Which strain along [0001] under uniaxial stress puts the maximum zone-centre phonon frequency without LO shift of SiC (wurtzite) where we want it

To find the strain along [0001] under uniaxial stress that brings the maximum zone-centre phonon frequency without LO shift of SiC (wurtzite) to 1011.40 cm⁻¹ (within 2.00 cm⁻¹), I ran a series of Tersoff calculations with LAMMPS 22 Jul 2025. Only the following settings are available for the runs: -1.5, -1, -0.5 and 0 %.

At 0 % the result is 989.64 cm⁻¹. The first run already used the setting at the end of the range, and the value came out too low. That leaves only the settings on one side to try, so the next run was -0.5 %. It gave 1000.68 cm⁻¹. Fitting a straight line to the last two runs suggests -0.99 %. The closest setting on offer is -1 %, and the result is 1011.59 cm⁻¹. That is within the tolerance, so the search stops here.